Calculations with PBEsol, performed in VASP, are used to determine the biaxial strain in the (10-10) plane at which the mean nearest-neighbour distance of HfTaC2 (R-3m) equals 2.230 Å to within 0.002 Å. Within this study, a crystal can be evaluated at -3, -2, -1 and 0 % only.

The initial setting is 0 %. This gives 2.245 Å.

The result up to this point is too high. Given that stretching a crystal usually moves its atoms apart, the setting −1 % is examined next. It gives 2.230 Å.

The target of 2.230 Å is thereby met within the tolerance, and the search stops here.